## Searching single layers for a chosen ionisation energy

To find a crystal with an ionisation energy of 6.797 eV, within 0.090 eV, among 11 single layers, we calculate the ionisation energy of the candidates one by one, with PBE+D3(BJ) in PySCF. The crystal structures were relaxed beforehand with PBEsol.

From earlier calculations we already know the band gap of every candidate. They are collected here.

```
candidate  band gap (eV)
AlBAs2               1.4
BiSbTeSe2            0.9
AsI3                 2.3
GeSnS4               1.0
SbAsTeSe2            0.5
CdCl2                4.1
CdBr2                3.5
CdI2                 2.6
GeSnSe3S             0.3
AlBSb2               0.7
AlBP2                1.7
```

In earlier results for single layers, the band gap and the ionisation energy mostly rise together: a larger band gap tends to come with a higher ionisation energy. This informs which candidate we take. We start with GeSnSe3S, which gives 6.021 eV. Since the value is too low, we pick a candidate with a larger band gap. That is GeSnS4, at 1.0 eV, which yields 6.749 eV. With this crystal the target of 6.797 eV is met, and the search ends after two runs.